At which pressure does the volume per atom of MgCdNF (P3m1) reach 14.843 Å³, within 0.050 Å³? I answer this question with calculations using LDA in CP2K. Calculations are available only at the following settings: 0, 1.5, 3 and 6 GPa.

A first calculation at 3 GPa yields 14.491 Å³.

It is known that pressure lowers the volume per atom. With the current value too low, this points me towards 1.5 GPa, where the result is 14.724 Å³.

I continued in the same direction, to 0 GPa, since the previous step had not gone far enough. The result there is 14.981 Å³.

No setting meets the tolerance. The target of 14.843 Å³ lies between the results for 0 GPa and 1.5 GPa, two neighbouring settings, but neither comes close enough. The nearer of the two is 1.5 GPa, with 14.724 Å³, and a straight line between the two results reaches the target at about 0.8 GPa.